Finding the share of Mg replaced by Cd that gives Mg2Si (antifluorite) a desired extinction coefficient at 589 nm

Using VASP with r2SCAN, we looked for the share of Mg replaced by Cd at which Mg2Si (antifluorite) attains an extinction coefficient at 589 nm of 2.225, accepting results within 0.200. Runs are available at 0, 12.5, 62.5 and 100 % and at no other settings.

A first run at 100 % returns 3.354.

Because the first run was already at a limit of the range and came out too high, the remaining choices all fall on one side. 62.5 % was next in line and produced 2.244. This meets the target of 2.225 within the tolerance, which concludes the search.